Which of 12 crystals of three elements has a band gap of 0.40 eV, to within 0.10 eV? We calculate the band gap with PBE+D3 in Quantum ESPRESSO, one candidate at a time.

The following table gives the mean atomic mass of all candidates, known before the search begins.

| candidate | mean atomic mass (u) |
|---|---|
| Ca3PCl3 (Pm-3m) | 36.8 |
| BiPO4 (Cmcm) | 50.7 |
| Ca3AsN (Pm-3m) | 41.8 |
| ZnPbTe2 (P-4m2) | 131.9 |
| ZnCd2S3 (P3m1) | 64.4 |
| Al4Se3S (P3m1) | 47.1 |
| Zn3CdS4 (P-43m) | 54.6 |
| Ca3BiN (Pm-3m) | 68.6 |
| Zn4SeS3 (P-43m) | 54.6 |
| GaAlN2 (P-4m2) | 31.2 |
| NaNO2 (Imm2) | 17.2 |
| In2CdO4 (spinel) | 58.0 |

Earlier results for crystals of three elements show that those with a higher mean atomic mass mostly have a smaller band gap. We use this to guide the choice.

We begin with Ca3PCl3, for which the calculation gives 1.79 eV. The value lies above the target. Moving to a higher mean atomic mass, we calculate Ca3BiN, whose mean atomic mass is 68.6 u, and get 0.35 eV. The search is finished, since this crystal comes close enough to 0.40 eV. It took two runs.